**Search over biaxial strain in the (110) plane for a chosen Fermi velocity of TiN (rock salt)**

Which biaxial strain in the (110) plane brings the Fermi velocity of TiN (rock salt) to 6.89 ×10⁵ m/s, give or take 0.02 ×10⁵ m/s? The answer comes from RPBE calculations in VASP. At present, the runs are limited to -2, -1, 0, +1 and +2 %.

Starting at +1 % gives a value of 6.66 ×10⁵ m/s. Too low so far. A single point cannot tell which way the value moves, so another run is made at +2 %, giving 6.52 ×10⁵ m/s. Drawing a straight line through the last two results puts the target near -0.6 %. The closest setting on offer, -1 %, gives 6.88 ×10⁵ m/s. With the target of 6.89 ×10⁵ m/s met within the tolerance, the search ends.